We want the volume per atom of BaO (rock salt) to be 18.02 Å³, give or take 0.20 Å³. The setting we change is the share of Ba replaced by Sr. Each run is a PBEsol calculation in VASP. The calculations can be done at 0, 25, 50, 75 and 100 %. No other settings are available.

At 100 %, the first run gives 16.91 Å³.

The first run sat at one end of the settings, and the value was too low. There is nowhere to go but the other way. So the next run uses 50 %, which gives 18.92 Å³.

Draw a straight line through the last two results. It hits the target near 72 %. We run at 75 %, the closest setting we have, and get 17.96 Å³.

Good, that is within the tolerance. No more runs are needed.